Looking among crystals of space group P4/mmm for a set elastic constant C11

An elastic constant C11 of 322.80 GPa, to within 10.00 GPa, is wanted from among 16 crystals of space group P4/mmm. The elastic constant C11 is worked out in VASP with PBEsol, one crystal at a time. Each candidate has a known mean nearest-neighbour distance from earlier calculations. They are as follows.

```
candidate	mean nearest-neighbour distance (Å)
BaHfZn2	2.9620
Zn2SeS	2.5744
Mg2ZrTiO6	2.1014
TaPt	2.7902
LiAlO2	1.8548
Ti2Al5Mo	2.7378
Nb2Cu	2.5744
CaZrSeO2	2.3483
NaLaTi2O6	2.0766
Mn2CoAu	2.5502
MgHgS2	2.6773
MnAl2	2.4837
Sr2HfNbO6	2.1896
Ga3InN4	2.0746
Lu3InN4	2.3209
CsKNb2O6	2.1859
```

For crystals of space group P4/mmm, earlier results link a larger mean nearest-neighbour distance with a lower elastic constant C11 in most cases. That trend steers the choice of candidate. BaHfZn2 is calculated first and gives 75.16 GPa. Too low. The next candidate should have a smaller mean nearest-neighbour distance, so Lu3InN4 (2.3209 Å) is tried. It gives 378.10 GPa. Joining the last two points with a straight line gives a mean nearest-neighbour distance near 2.4379 Å. MnAl2, with 2.4837 Å, is nearest among the rest and gives 244.37 GPa. A straight line through the last two results puts the target at a mean nearest-neighbour distance of about 2.3882 Å. Of those left, CaZrSeO2 comes nearest (2.3483 Å) and gives 318.68 GPa. CaZrSeO2 meets the target with 318.68 GPa, after four runs.